The search covers 8 films with (100) faces, and ends when a candidate with an electron affinity of 2.872 eV, within 0.100 eV, is found. Each HISS calculation is done in the unnamed code. The geometries come from an earlier relaxation with r2SCAN. Each candidate's band gap is already known from earlier work and is given in the table below.

| candidate | crystal structure | film | band gap (eV) |
|---|---|---|---|
| FeAsSe(100) | P2_1/c | 10.7 Å | 1.384 |
| BaSrCa2Sb2O(100) | I4mm | 9.6 Å | 0.705 |
| CaPdBN(100) | P4/nmm | 13.1 Å | 0.379 |
| Ag2S3(100) | Fdd2 | 6.0 Å | 2.178 |
| Mg4NiO5(100) | C2/m | 17.1 Å | 0.992 |
| V2O5(100) | Pmmn | 5.3 Å | 4.700 |
| MgNb2S4(100) | Pnnm | 5.7 Å | 0.796 |
| RhP2(100) | P2_1/c | 15.8 Å | 0.441 |

For films with (100) faces, previous results suggest that the electron affinity is mostly larger when the band gap is larger, and the candidates are chosen with this in mind.

The first candidate is RhP2(100), with an electron affinity of 5.327 eV. Too high, so CaPdBN(100) is chosen next for its smaller band gap of 0.379 eV. Its result is 2.936 eV. That matches the target of 2.872 eV, and the search stops after two runs.